**Which biaxial strain in the (100) plane brings the density of Ce3ZrO8 (C2/m) to its target value**

For Ce3ZrO8 (C2/m) we set out to find the biaxial strain in the (100) plane at which its density reaches 7.16 g/cm³, within 0.01 g/cm³, by calculation with PBEsol in the unnamed code. Our runs are restricted to -1.5, -0.75, 0, +0.75 and +1.5 %, which means any answer must come from among these points.

Our starting point was 0 %, where the calculation gave 7.07 g/cm³.

The value obtained so far was too low, and since stretching a crystal usually lowers its density, the search moved to −1.5 %, which gave 7.16 g/cm³.

That is close enough to the target of 7.16 g/cm³, and no further runs were needed.